This section asks which share of As replaced by Sb gives KMgAs (P4/nmm) a volume per atom of 27.63 Å³, within 0.20 Å³, and answers it with PBEsol calculations in GPAW 26.7.0. Calculations can be done at 0, 25, 50, 75 and 100 % and at no other setting.

A first calculation at 50 % yields 28.82 Å³.

The value is too high. Since a single run does not show the direction, a second one follows at 75 % and gives 29.92 Å³.

A linear estimate from the last two runs puts the target at about 23 %. The nearest available setting, 25 %, gives 27.57 Å³.

With this value the target of 27.63 Å³ is met, and no further run is needed.